Matching a required band gap within films that contain aluminium

Which of 15 films that contain aluminium has a band gap of 0.46 eV within 0.07 eV? Candidates are calculated one at a time with PBEsol in VASP 6.6.1.

Candidate mean nearest-neighbour distances from earlier calculations are tabulated below.

<table>
<tr><th>candidate</th><th>crystal structure</th><th>film</th><th>mean nearest-neighbour distance (Å)</th></tr>
<tr><td>Sc2AlN3(100)</td><td>C2/m</td><td>13.8 Å</td><td>2.0656</td></tr>
<tr><td>Al2InAsP2(100)</td><td>Imm2</td><td>6.0 Å</td><td>2.3935</td></tr>
<tr><td>AlGaSbP(11-20)</td><td>P3m1</td><td>6.1 Å</td><td>2.4209</td></tr>
<tr><td>AlP(110)</td><td>–</td><td>10 Å, P at the surface</td><td>2.3437</td></tr>
<tr><td>Mg3Al4In2Cu3(001)</td><td>–</td><td>11 Å, In at the surface</td><td>2.5779</td></tr>
<tr><td>Al2CoNi(010)</td><td>Pmc2_1</td><td>4.9 Å</td><td>2.3181</td></tr>
<tr><td>AlN(11-20)</td><td>P6_3/mmc</td><td>9.9 Å</td><td>1.8895</td></tr>
<tr><td>AlGa2As2P(100)</td><td>I-4m2</td><td>7.9 Å</td><td>2.3892</td></tr>
<tr><td>AlSb(110)</td><td>zinc blende</td><td>15.2 Å</td><td>2.6605</td></tr>
<tr><td>ZnAlPd4(100)</td><td>Pmn2_1</td><td>8.1 Å</td><td>2.5158</td></tr>
<tr><td>Al4SbAs2P(11-20)</td><td>R3m</td><td>4.1 Å</td><td>2.3979</td></tr>
<tr><td>Al2NiPt3(001)</td><td>–</td><td>7 Å, Ni at the surface</td><td>2.5077</td></tr>
<tr><td>Al2Pt3Ge(001)</td><td>–</td><td>7 Å, Ge at the surface</td><td>2.5335</td></tr>
<tr><td>Al2CO(11-20)</td><td>P-6m2</td><td>5.2 Å</td><td>1.9338</td></tr>
<tr><td>Al5NiAg2(110)</td><td>Pmm2</td><td>11.6 Å</td><td>2.5762</td></tr>
</table>

Within films that contain aluminium, earlier results link a larger mean nearest-neighbour distance to a smaller band gap in most cases. The selection relies on this.

Candidate 1: AlN(11-20). Result: 2.08 eV.

The result is above the target, so the next candidate has a larger mean nearest-neighbour distance: Al4SbAs2P(11-20), at 2.3979 Å. It gives 1.80 eV.

To bring the value down, a crystal with a larger mean nearest-neighbour distance is taken: AlSb(110), at 2.6605 Å. Its result is 0.45 eV.

The target of 0.46 eV is met by this crystal, and the search stops here.